A survey of crystals that contain hafnium for a chosen formation energy

Calculations with PBEsol in the unnamed code are used to identify which of 10 crystals that contain hafnium reaches a formation energy of -1.3515 eV/atom, within 0.1000 eV/atom, by taking the candidates one at a time. Earlier calculations give the mean nearest-neighbour distance of each candidate, and these values are listed in the table below.

```
candidate   structure  mean nearest-neighbour distance (Å)
Ba3HfSn2O9      P-3m1                               2.2326
ZrHfGe2O8        C2/m                               1.9327
HfTi2TaN4        Pmm2                               2.1465
HfTaNbRu3        P4mm                               2.7128
HfTa2CrW2        C2/m                               2.6991
Ca2HfVO6       P4/mmm                               2.0711
Hf2CN           P-3m1                               2.2756
HfSi4C5           R3m                               1.9123
Hf2TiC2N        P-3m1                               2.2277
ZrHfTi2O8       I-4m2                               1.8464
```

The choice of candidates is guided by what earlier results show for crystals that contain hafnium, namely that those with a larger mean nearest-neighbour distance mostly have a higher formation energy.

Taking ZrHfGe2O8 first, we obtain -2.3945 eV/atom.

Since the value lies below the target, we turn to a crystal with a larger mean nearest-neighbour distance, namely Hf2TiC2N with 2.2277 Å, and obtain -1.3048 eV/atom.

Because this result meets the target of -1.3515 eV/atom within the tolerance, this crystal is the one the search was after.